For GaIn3Se4 (P3m1), I searched for the biaxial strain in the (10-10) plane that gives a minimum direct gap of 0.21 eV within 0.01 eV, using calculations with PBE+D3(BJ) in the unnamed code. Only -2, -1, 0, +1 and +2 % could be used as settings in my runs.

I began with a run at 0 %, which gave 0.26 eV. With the value too high and only one point so far, I needed a second run to see the trend. At +1 % I got 0.29 eV. Using the last two runs for a linear estimate, I expected the target at roughly -1.7 %. At -2 %, the closest setting I had, the result was 0.21 eV. Since this lies within the tolerance, I took it as the final result and stopped.